In this part I wanted to find out at which strain along [100] under uniaxial stress the volume per atom of Si2Ge3SnN8 (Pm) reaches 12.51 Å³, within 0.01 Å³. To answer this I ran calculations with MACE-MPA-0 in MACE. The settings available to me were -1.5, -1, -0.5 and 0 %, and no others.

For a starting point I chose −1.5 %. This gave 12.44 Å³. Because stretching a crystal usually gives it more volume, and my value was too low, I tried −1 % next and obtained 12.47 Å³.

The straight line through the two most recent points meets the target at about −0.33 %, so I chose −0.5 % as the nearest possible setting. This gave 12.51 Å³. Because this result is within the tolerance of the target, I did not need any further runs.